### Tuning the strain normal to the plane of Si2GeO6 (C222) by biaxial strain in the (001) plane

This search looks for the biaxial strain in the (001) plane giving Si2GeO6 (C222) a strain normal to the plane of −2.59 %, with a tolerance of 0.20 %. Each run is a rigid-ion Morse calculation in LAMMPS. We can run at -2, -1, +1 and +2 % and at no other settings.

First run at +1 %: −1.25 %.

Current result too high. Physically, a crystal that is stretched in a plane usually gets thinner across it. That points towards +2 %, which returns −2.53 %. That is near enough to −2.59 %. Search finished after two runs.